Which of 11 crystals of space group P-62m that contain phosphorus has a mean nearest-neighbour distance of 2.25 Å, to within 0.02 Å? To answer this, the mean nearest-neighbour distance is calculated for one candidate at a time, with PBE in VASP. For each candidate we already know the mean atomic mass, as listed below.

| candidate | mean atomic mass (u) |
|---|---|
| Mg4PI5 | 76.27 |
| TiCrP | 43.61 |
| NiReP | 91.96 |
| MnNiP | 48.20 |
| BaBPF10 | 28.39 |
| Mg4PBr5 | 52.77 |
| Ti4P2C | 37.92 |
| Ti3P2Te3 | 73.54 |
| Ti3P2S3 | 37.72 |
| Ti3P2Se3 | 55.31 |
| Ca3Hg3AsP2 | 95.43 |

Within crystals of space group P-62m that contain phosphorus, earlier calculations suggest that a higher mean atomic mass usually comes with a larger mean nearest-neighbour distance. That tendency guides which candidate is tried next.

Starting with Mg4PBr5, we obtain a mean nearest-neighbour distance of 2.58 Å. As the result lies above the target, the next choice is BaBPF10, with a lower mean atomic mass of 28.39 u. It gives 1.63 Å. The last two results, taken on a straight line, point to a mean atomic mass of about 44.30 u. We therefore take TiCrP, whose mean atomic mass of 43.61 u is nearest, and obtain 2.40 Å. From the last two results, a straight line suggests a mean atomic mass of about 40.65 u. The remaining candidate closest to this is Ti4P2C (37.92 u), giving 2.24 Å. This crystal meets the requirement, and the search is complete.